Question: at what strain along [100] under uniaxial stress does the volume per atom of Co3NiSi8 (Cmmm) reach 12.64 Å³, within 0.01 Å³? I answered this with PET-MAD-S 1.6 calculations in UPET. There are no runs outside 0, +1.5, +3 and +4.5 %, so intermediate settings cannot be checked.

The initial calculation at +4.5 % gives 12.85 Å³.

The value so far is too high. Since stretching a crystal usually gives it more volume, the next setting to try is +3 %, which gives 12.74 Å³.

Fitting a line through the last two results puts the target near +1.6 %. I ran the nearest setting, +1.5 %: 12.64 Å³.

This meets the target within the tolerance. Total: three runs.